Selection of crystals that contain chlorine by band gap

Calculations with r2SCAN in GPAW are used to search 11 crystals that contain chlorine for a band gap of 2.7 eV, within 0.2 eV. One candidate is calculated at a time. For each candidate, the formation energy is already known from previous calculations and is listed below.

```
candidate	structure	formation energy (eV/atom)
CsKInAgCl6	F-43m	-1.64
CsCl	rock salt	-2.25
CsPbBrCl2	P4/mmm	-1.71
KAgCl2	P-3m1	-1.39
CsSn2Cl5	I4/mcm	-1.47
K2YAuCl6	Fm-3m	-1.92
CsMgCl3	R-3m	-2.28
Cs2Pb2BrCl5	I4/mmm	-1.74
TiPtP2Cl2	P2/m	-0.49
BaClF	P4/nmm	-3.61
CsInCl2	Cmcm	-1.55
```

Within crystals that contain chlorine, earlier results show a smaller band gap for most of those with a higher formation energy. This serves as a guide in choosing among the candidates.

For CsPbBrCl2, the first candidate, the calculated band gap is 2.1 eV. The result lies below the target, so K2YAuCl6 is taken next because of its lower formation energy of -1.92 eV/atom. It gives 2.6 eV. The search is therefore complete, with this crystal as the result after two runs.